Calculations with PBE+D3(BJ) in VASP 6.6.1 are used to determine the strain along [11-20] under uniaxial stress at which the mean nearest-neighbour distance of Se (P3_221) comes to 2.4463 Å, within a tolerance of 0.0005 Å. A run is possible at each of -1.5, 0, +1.5 and +3 %, and these are the only settings we can use.

A first calculation at 0 % returns 2.4447 Å. So far the value is below the target. To learn which way to go, we make a second run at +3 %, and it returns 2.4370 Å. The direction proved wrong, so we go to the other side, to -1.5 %, where the result is 2.4461 Å. The result is close enough to the target value of 2.4463 Å to fall within the tolerance, and the search is complete after three runs.